**Target band gap within crystals that contain chlorine**

We want a crystal with a band gap of 5.169 eV, within 0.200 eV, from a list of 10 crystals that contain chlorine. Method: PBEsol+SOC, program: GPAW, one candidate per run. Before these calculations, all structures had been relaxed with PBEsol. Here is the mean atomic mass for every candidate, known before the search:

\begin{tabular}{lrr}
\hline
candidate & structure & mean atomic mass (u) \\
\hline
Cs2SnI4Cl2 & I4/mmm & 107.00 \\
Ca2Br3Cl & Pm & 59.22 \\
Cs2PdCl6 & Fm-3m & 64.99 \\
Cs2SnI4BrCl & I4mm & 111.94 \\
CaCl2 & Pnnm & 36.99 \\
CaBrCl & P2/m & 51.81 \\
CsRbPdCl6 & F-43m & 59.72 \\
Rb2PdCl6 & Fm-3m & 54.45 \\
SrLi4Se2Cl2 & P4/mmm & 38.25 \\
Ca2BrCl3 & Pm & 44.40 \\
\hline
\end{tabular}

In earlier results for crystals that contain chlorine, those with a higher mean atomic mass mostly showed a smaller band gap. So we lean on the mean atomic mass when choosing. The first run is Ca2Br3Cl, giving 4.385 eV. That falls short. Trying a lower mean atomic mass with Ca2BrCl3 (44.40 u) gives 4.756 eV. Too low, so we chose SrLi4Se2Cl2, with a lower mean atomic mass of 38.25 u. It gives 2.833 eV. The result for SrLi4Se2Cl2 goes against the guide, so there is more at play than mean atomic mass. We keep going. Since the value lies below the target, CaCl2 is chosen for its lower mean atomic mass of 36.99 u. It yields 5.256 eV. That settles it: this is the crystal we were looking for.